The search covers 15 crystals of three elements, with a target minimum direct gap of 2.33 eV and a tolerance of 0.20 eV. Calculations are made with PBE0@PBE in GPAW 26.7.0, one candidate at a time. Structures relaxed beforehand with LDA were used. The following table gives the mean atomic mass of each candidate, known in advance.

```
candidate         structure  mean atomic mass (u)
NaNbO3               Pna2_1                  32.8
MgZnSe2              P6_3mc                  61.9
ZnSnO3                  R-3                  46.4
K2SeO                P6_3mc                  43.3
YNbO4                 P-4m2                  41.0
Si3GeO8                  C2                  23.7
Ta3NbO10                 Pm                  56.8
ZnCd5Te6               P3m1                 116.1
CaSnO3     cubic perovskite                  41.4
Al3InN4               Pm-3m                  31.5
AlPO4                P3_121                  20.3
CsPbBr3              I4/mcm                 116.0
CaSeS                    Cc                  50.4
Mg3ZnO4                P3m1                  25.3
ZrWO5                  I4mm                  50.7
```

The choice is guided by a trend seen in earlier results for crystals of three elements: as the mean atomic mass rises, the minimum direct gap mostly falls. First, ZrWO5 is calculated. Its minimum direct gap is 3.86 eV. Too high. A higher mean atomic mass is chosen next, that of Ta3NbO10 (56.8 u), which yields 5.46 eV. Contrary to the rule of thumb, Ta3NbO10 lies further from the target, which shows that the mean atomic mass alone does not decide. The search goes on. Since the value is too high, CsPbBr3 is calculated next for its higher mean atomic mass of 116.0 u. The result is 2.74 eV. This is too high, so a crystal with a higher mean atomic mass is taken next: ZnCd5Te6, with 116.1 u. It gives 2.28 eV. With 2.28 eV, ZnCd5Te6 meets the target of 2.33 eV. In all, four runs were made.